Setting the minimum direct gap of MoS2 (P6_3/mmc) by varying the biaxial strain in the (0001) plane

The aim is the biaxial strain in the (0001) plane at which MoS2 (P6_3/mmc) has a minimum direct gap of 2.21 eV, to within 0.02 eV. Calculations use HSE06@PBE in GPAW. Before these calculations, all structures had been relaxed with PBE+D3(BJ). Only the settings 0, +1.2, +2.4 and +3.6 % are available for calculation, and no values in between can be run.

A first run at +3.6 % yields 1.78 eV. Since the first run already used an end setting and fell short, the remaining candidates all lie on one side of it. Of these, +1.2 % was tried next and gave 2.06 eV. A linear estimate puts the target at roughly -0.1 %, so the next run is at 0 %, the closest setting. It gives 2.21 eV. That result is within the tolerance, and the search stops after three runs.